Screening crystals of three elements for a target effective electron mass

Which of 12 crystals of three elements has an effective electron mass of 0.233 mₑ, to within 0.030 mₑ? Each candidate is calculated in turn with PBE in VASP.

Earlier calculations give the following band gap for the candidates:

```
candidate,structure,band gap (eV)
Tl3SbTe3,R3m,0.6
Si2PbN4,Cc,0.7
MgZn3Te4,Pmm2,1.3
AlGa2As3,R3,0.5
YBO3,R-3c,3.3
NaAg4Cl5,C2/m,1.4
InBiF4,P2_1,3.1
AlB3N4,P-43m,3.6
ZrSO,P4/nmm,0.8
TaInO4,Cmc2_1,2.1
SiS2O6,P2_1/c,5.2
LiAgCl2,Pmn2_1,2.4
```

Earlier results for crystals of three elements show that those with a larger band gap mostly have a larger effective electron mass, which guides the choice of candidate.

The first candidate is Tl3SbTe3, with an effective electron mass of 0.196 mₑ. The result falls short of the target, so a crystal with a larger band gap is needed. ZrSO, with 0.8 eV, gives 0.433 mₑ. Since this lies above the target, the next candidate is Si2PbN4, with a smaller band gap of 0.7 eV. It gives 0.236 mₑ. With this result the crystal sought has been found, and the search ends.